Screening crystals of four elements for a target effective electron mass

We sought which of 11 crystals of four elements has an effective electron mass of 0.47 mₑ, within 0.04 mₑ, calculating the effective electron mass one candidate at a time with LDA in the unnamed plane-wave code. For each candidate, the table below gives the band gap obtained in earlier calculations.

```
candidate    structure  band gap (eV)
Cs2MgPbBr6        Pmm2           1.90
YBiTeO2           I4mm           0.91
BaSrHf2O6         Cmmm           3.54
YScAl2O6            R3           4.51
Be2Cd2HgTe5        R3m           0.50
ScInCdO4           R3m           1.31
Li2SN2O5            C2           1.20
ScGaIn2O6           R3           2.60
LaYNb2O8            C2           3.51
MgHfAl2O6          R32           3.89
YSc2In2N5         Imm2           0.91
```

In earlier results for crystals of four elements, crystals with a larger band gap mostly had a larger effective electron mass as well, which guides the selection here. The search starts with Be2Cd2HgTe5, which yields an effective electron mass of 0.07 mₑ. The value lies below the target, and the next candidate, Cs2MgPbBr6, has a larger band gap of 1.90 eV. It yields 0.23 mₑ. On a linear estimate, the target should be met at a band gap near 4.00 eV. MgHfAl2O6, with a band gap of 3.89 eV, is the nearest of the remaining crystals and gives 0.50 mₑ. Since this lies within the tolerance, this crystal is the one that was looked for, and three runs were needed in all.